# Selection from crystals that contain gallium by band gap

Target: a band gap of 0.57 eV within 0.10 eV, among 11 crystals that contain gallium. Each candidate was calculated individually with WC using FLEUR. All crystal structures were relaxed beforehand with PBEsol. The candidates and their known values of mean atomic mass are given in the table below.

```
candidate     structure  mean atomic mass (u)
GaAlN2            P-4m2                    31
GaInBi2           P-4m2                   151
AlGaBP3            P3m1                    33
GaNi3        Cu3Au type                    61
ScGa2InO6         P-3m1                    40
Al5GaN6            C2/m                    24
ZnGa4Ni            C2/m                    67
Ga3AlAs4           Pmm2                    67
AlGa4As5            I-4                    68
GaCuC      half-Heusler                    48
AlGaSbAs     I2_12_12_1                    73
```

For crystals that contain gallium, earlier results indicate that the band gap tends to be smaller when the mean atomic mass is higher. This was used to select the next candidate.

For ScGa2InO6, the first candidate, the calculated band gap is 2.10 eV.

To lower the result, a candidate with a higher mean atomic mass was selected: AlGaSbAs, with 73 u. It gives 0.64 eV.

The result matches the target of 0.57 eV within the tolerance, so this is the crystal sought.